# Selection among crystals of four elements by longitudinal speed of sound

The question is which of 12 crystals of four elements has a longitudinal speed of sound of 3.362 km/s, within 0.100 km/s. The longitudinal speed of sound is calculated for one candidate at a time with PET-OMat-S in UPET 0.3.1. For each candidate, the table below gives the mean nearest-neighbour distance obtained in previous calculations.

\begin{tabular}{lrr}
\hline
candidate & structure & mean nearest-neighbour distance (Å) \\
\hline
Fe2SnPbO6 & R3 & 2.0522 \\
Co2NiCu11Pt2 & I4/mmm & 2.5376 \\
YAl2SiGe & P3m1 & 2.6085 \\
La2ScFeO6 & Pm & 2.0606 \\
CoCu2Pt2Rh & Pmm2 & 2.6045 \\
Cd4Te2SeS & Cm & 2.7042 \\
ZrHf3CN3 & R3m & 2.2675 \\
NbW2CN2 & P-6m2 & 2.2050 \\
AlGa5As5N & Pm & 2.3101 \\
La2ScAlO6 & Pm & 2.0023 \\
CdNi2Ag2Ge & P-6m2 & 2.6057 \\
Ti2VCN2 & P3m1 & 2.0935 \\
\hline
\end{tabular}

For crystals of four elements, previous calculations indicate that the longitudinal speed of sound is mostly lower where the mean nearest-neighbour distance is larger. The candidates are selected on this basis.

The search begins with Fe2SnPbO6. Its longitudinal speed of sound is 5.303 km/s.

Being above the target, the result points to a crystal with a larger mean nearest-neighbour distance. For ZrHf3CN3, with 2.2675 Å, the calculation gives 6.072 km/s.

The rule of thumb fails for ZrHf3CN3, whose result moved away from the target. Factors other than the mean nearest-neighbour distance evidently contribute, and further candidates are examined. Since the value is too high, the search moves to a larger mean nearest-neighbour distance and takes Cd4Te2SeS (2.7042 Å), which yields 3.351 km/s.

Since this crystal matches the target of 3.362 km/s, the search concludes with it.